On the pressure required for a prescribed mean nearest-neighbour distance of TiCo2Mo2Si3 (Cmcm)

This section determines the pressure at which the mean nearest-neighbour distance of TiCo2Mo2Si3 (Cmcm) equals 2.335 Å to within 0.001 Å, using PBE calculations in GPAW. Within the present scheme, calculations are possible exclusively at 0, 2, 4 and 6 GPa.

The search begins at 0 GPa, where the value is 2.349 Å. The current value is too high. It is known that pressure usually brings the atoms closer together. The search therefore moves to 4 GPa, which yields 2.335 Å. The result is within the tolerance, so the search is complete after two runs.